Identification among crystals of space group P2/m that contain sulfur of a crystal with a given effective hole mass

The aim is to identify, among 8 crystals of space group P2/m that contain sulfur, one whose effective hole mass equals 0.59 mₑ within 0.01 mₑ. Each candidate is calculated separately in VASP using rev-vdW-DF2. The table below shows the band gap of each candidate, as obtained in earlier calculations.

```
candidate  band gap (eV)
ZrPtS4              0.59
HfPtS4              0.66
HfSeS               0.42
ZrSeS               0.30
GeSn3S8             0.83
HfPt2SnS8           0.70
Sn2Se3S             0.48
PtSnS4              0.78
```

Earlier results for crystals of space group P2/m that contain sulfur show that those with a larger band gap mostly have a larger effective hole mass. This trend guides the choice of the next candidate.

The search begins with GeSn3S8, for which the calculated effective hole mass is 0.89 mₑ. With the value too high, ZrPtS4 is chosen next for its smaller band gap of 0.59 eV. The calculation returns 0.57 mₑ. The straight line defined by the last two results meets the target at a band gap of approximately 0.60 eV. The next calculation is therefore for HfPtS4, whose band gap of 0.66 eV is the closest available, and it gives 0.58 mₑ. This crystal therefore meets the target of 0.59 mₑ within the tolerance and is the one sought.